Which of 16 crystals that contain scandium has an effective hole mass of 2.0 mₑ, within 0.1 mₑ? The effective hole mass is calculated for one candidate at a time. The calculations use PBEsol in VASP. For each candidate, the minimum direct gap has already been calculated. The values are collected below.

```
candidate           minimum direct gap (eV)
LuScInN3 (I4mm)                         0.4
ScGa4InN6 (Cm)                          1.6
Y2ScGaN4 (R-3m)                         1.3
Sc3In3WO12 (R3)                         3.0
YSc2AlN4 (I-4m2)                        0.3
LaScAl2O6 (P2_1/c)                      3.5
Sc2ZnGeO6 (I4/m)                        1.8
LaScAl2O6 (Imm2)                        3.7
Sc7GaN8 (P-6m2)                         1.4
Y2Sc2Al3N7 (Cm)                         1.4
Sc3GaInN5 (R3m)                         1.7
Sc2AlInN4 (P2/m)                        1.4
YScSi2O7 (C2)                           4.9
YScTa2O8 (C2)                           3.8
ScCuS2 (P3m1)                           1.5
ScAgS2 (R3m)                            1.8
```

For crystals that contain scandium, earlier results link two properties. When the minimum direct gap is larger, the effective hole mass is mostly larger. The search follows this trend.

The search begins with Sc2ZnGeO6. The effective hole mass is 1.0 mₑ. That is too low. So the next crystal should have a larger minimum direct gap. The choice is YScTa2O8, with a minimum direct gap of 3.8 eV. It gives 2.0 mₑ. This crystal meets the target of 2.0 mₑ. The search is complete.